Pressure and the mean nearest-neighbour distance of SrAl2Si2 (P-3m1)

We seek the pressure at which SrAl2Si2 (P-3m1) has a mean nearest-neighbour distance of 2.6291 Å, within 0.0020 Å. The answer comes from MACE-MPA-0 calculations in MACE. Only the settings 0, 1, 2 and 3 GPa are available for runs.

A first run at 2 GPa gives 2.6404 Å. The current result is too high. Because pressure usually brings the atoms closer together, the search turned to 3 GPa, which gave 2.6297 Å. This is close enough to the target of 2.6291 Å. The search stops here.